The goal is a volume per atom of 16.68 Å³ for Ta3WMo2 (Amm2), give or take 0.01 Å³. The question is what strain along [010] under uniaxial stress gets there. We use EAM calculations in LAMMPS 22 Jul 2025 to find out. Runs were possible at a fixed set of settings only. These were -2.25, -1.5, -0.75 and 0 %.

A first calculation at 0 % gives 16.72 Å³. The search tries -0.75 % next and gets 16.68 Å³. The reason for this choice is simple. The value was too high, and stretching a crystal usually gives it more volume. The target is reached, and the search ends after two runs.